Problem: which of 11 crystals that contain phosphorus has a bulk modulus of 44.42 GPa within 5.00 GPa? The bulk modulus is calculated one candidate at a time with SevenNet-0 in SevenNet 0.13.0.

Values of mean nearest-neighbour distance for the candidates, from earlier calculations:

```
candidate,structure,mean nearest-neighbour distance (Å)
Sr2Ti2P2OF2,I4/mmm,2.3438
Mg3P2,P-3m1,2.5876
Al3GaAs2P2,Pm,2.4027
AlMo4P2C,P-3m1,2.3428
TaNbP2,P-3m1,2.5264
Li2MgPbP2O8,P-3,1.7461
CaMnIrP2,I-4m2,2.4885
In6Sb2AsP3,Pm,2.6377
Al4B4Sb2As5P,P1,2.2051
LaGdP2O8,I-4m2,1.7046
In2AsP,P3m1,2.6011
```

In earlier results for crystals that contain phosphorus, the bulk modulus mostly falls as the mean nearest-neighbour distance rises: a larger mean nearest-neighbour distance goes with a lower bulk modulus. The candidates are chosen accordingly.

The first candidate is Li2MgPbP2O8, with a bulk modulus of 84.02 GPa.

Since the value lies above the target, Al4B4Sb2As5P is chosen for its larger mean nearest-neighbour distance of 2.2051 Å. It yields 82.71 GPa.

The result exceeds the target. The next candidate has a larger mean nearest-neighbour distance: CaMnIrP2 (2.4885 Å), giving 123.22 GPa.

For CaMnIrP2 the value departs from the target against the expected trend. Factors other than the mean nearest-neighbour distance evidently contribute, and the search proceeds. Since the value lies above the target, In2AsP is chosen for its larger mean nearest-neighbour distance of 2.6011 Å. It yields 51.27 GPa.

The value is above the target, which calls for a larger mean nearest-neighbour distance. In6Sb2AsP3, at 2.6377 Å, gives 42.40 GPa.

With this result the crystal matches the target of 44.42 GPa within the tolerance, and the search stops.